Finding a crystal with a chosen effective electron mass among crystals of space group Cmcm

This search covers 8 crystals of space group Cmcm. The goal is an effective electron mass of 0.495 mₑ, within 0.009 mₑ. Candidates are calculated one at a time with GLLB-SC in GPAW 26.7.0. Before these calculations, all structures were relaxed with r2SCAN.

We start from known values. The table shows the band gap of each candidate, taken from earlier calculations.

```
candidate  band gap (eV)
AgBr               1.006
TlBr               3.800
CsCu2Cl3           4.628
NaBr               7.575
SrTlI3             5.700
TlPbI3             3.662
InBr               1.871
CsCu2Br3           3.678
```

Among crystals of space group Cmcm, a larger band gap mostly goes with a larger effective electron mass. This is known from earlier results. It guides the choice of candidates.

The first calculation is for CsCu2Br3. It gives 0.403 mₑ. We are below the target. Next is SrTlI3, with a larger band gap of 5.700 eV. Its result is 0.552 mₑ. A straight line through the last two results puts the target at a band gap of about 4.926 eV. Of the remaining candidates, CsCu2Cl3 comes nearest, with 4.628 eV. It gives 0.498 mₑ. CsCu2Cl3 gives 0.498 mₑ, which is within the tolerance. The search is complete after three runs.